# A target Debye temperature among crystals of space group Imm2

The search covers 12 crystals of space group Imm2. The target is a Debye temperature of 404.87 K with a tolerance of 10.00 K, and each candidate is calculated singly with MACE-MPA-0 in MACE 0.3.16. Previous calculations have determined the volume per atom of all candidates. The table gives these results.

| candidate | volume per atom (Å³) |
|---|---|
| AlGa6Sb7 | 29.83 |
| Al2CoRh | 12.64 |
| GeSn2Pb3 | 36.66 |
| GeSn3C2 | 20.02 |
| ZrHf3N4 | 11.80 |
| Co3Tc | 11.67 |
| BaTiSnPbO6 | 15.19 |
| GaIn2B2Sb5 | 26.90 |
| CeZnCu | 19.78 |
| Zr3Sn3N8 | 13.77 |
| NiPtMo | 14.02 |
| TaCrN2 | 9.73 |

Earlier work on crystals of space group Imm2 links the volume per atom to the Debye temperature inversely. Where the volume per atom is larger, the Debye temperature mostly falls. This guides the selection.

1. GaIn2B2Sb5 is calculated first. The result is 208.70 K.
2. The result is below the target. Moving to a smaller volume per atom leads to BaTiSnPbO6, whose volume per atom is 15.19 Å³. The calculation gives 303.56 K.
3. Since the result is too low, a candidate with a smaller volume per atom is chosen. TaCrN2 has a volume per atom of 9.73 Å³ and gives 529.14 K.
4. Drawing a straight line through the two latest results gives a volume per atom of roughly 12.74 Å³. Among those left, Al2CoRh lies nearest, at 12.64 Å³. It yields 549.58 K.
5. The result for Al2CoRh moved away from the target, against the rule of thumb. The volume per atom is therefore not all that counts. The search goes on. Since the result is too high, a candidate with a larger volume per atom is chosen. NiPtMo has a volume per atom of 14.02 Å³ and gives 410.94 K.

This crystal is therefore the one sought, and the search ends.